CrSe (wurtzite): adjusting strain along [0001] under uniaxial stress to reach a wanted Fermi velocity

To see at which strain along [0001] under uniaxial stress CrSe (wurtzite) attains a Fermi velocity of 2.996 ×10⁵ m/s, within 0.006 ×10⁵ m/s, we run a sequence of calculations with PBEsol in Quantum ESPRESSO. We should keep in mind that runs can only be made at the following settings: -2, -1, 0, +1 and +2 %.

At +2 %, the starting point, the result is 3.127 ×10⁵ m/s. With the first run at one end of the range and its value too high, there is only one direction left to search. +1 % comes next and yields 3.110 ×10⁵ m/s. That moved toward the target without reaching it. The next run is further on, at 0 %, and gives 3.072 ×10⁵ m/s. The straight line through the two most recent results crosses the target close to −2.0 %. So we run at −2 %, the nearest setting, and get 2.983 ×10⁵ m/s. The target lies between the results at −2 % and 0 %, so we try −1 %, which lies between them. It gives 3.014 ×10⁵ m/s. Here the search ends without a match. The settings −2 % and −1 % are neighbours, and the target of 2.996 ×10⁵ m/s falls between their results, but neither result lies within the tolerance. The closer of the two is −2 %, at 2.983 ×10⁵ m/s. A straight line between the two results would reach the target at about −1.6 %.